Finding the biaxial strain in the (111) plane that gives LaAlO3 (cubic perovskite) a chosen band gap

At which biaxial strain in the (111) plane does the band gap of LaAlO3 (cubic perovskite) come to 4.50 eV, within 0.02 eV? I answered this with calculations using HSE06 in VASP. The crystal structures had been relaxed with PBE before these calculations. Only 0, +1.5, +3 and +4.5 % can be used as settings.

I started at 0 %, which gives 4.82 eV.
First run: an extreme setting, and the value is too high. There is nothing further out in that direction, so the search moves the other way. +3 % gives 4.62 eV.
Drawing a straight line through the two most recent results puts the target at roughly +4.8 %. The nearest setting I can use is +4.5 %. It gives 4.51 eV.
This falls within the tolerance, which ends the search after three runs.